Search among crystals that contain aluminium for a target shear modulus

The search covers 8 crystals that contain aluminium. Shear modulus is calculated successively with PBE in VASP until a value within 3.0 GPa of 80.2 GPa is found. The mean nearest-neighbour distance of each candidate is known from earlier calculations:

| candidate | mean nearest-neighbour distance (Å) |
|---|---|
| ZrAl2Sn (Pmm2) | 2.97 |
| Sc4AlInN6 (Cmmm) | 2.18 |
| ScAl2GaO6 (P-3m1) | 1.92 |
| Al2O3 (C2/m) | 1.80 |
| Al2Ga3As4P (R3m) | 2.45 |
| GaAlN2 (R3m) | 1.92 |
| Al2In2SbAs2P (Pmm2) | 2.53 |
| Al2Ga2PN3 (P3m1) | 2.00 |

Among crystals that contain aluminium, a larger mean nearest-neighbour distance has mostly gone with a lower shear modulus in earlier results, and the search uses this. Candidate 1: ZrAl2Sn, result 44.4 GPa. This is too low, so a crystal with a smaller mean nearest-neighbour distance is next: Al2In2SbAs2P, with 2.53 Å. It gives 30.7 GPa. Al2In2SbAs2P does not follow the rule of thumb: its result lies further from the target. Mean nearest-neighbour distance alone does not determine the outcome. Since the value is below the target, Al2Ga2PN3 is chosen for its smaller mean nearest-neighbour distance (2.00 Å). Result: 78.7 GPa. Search complete: this crystal meets 80.2 GPa.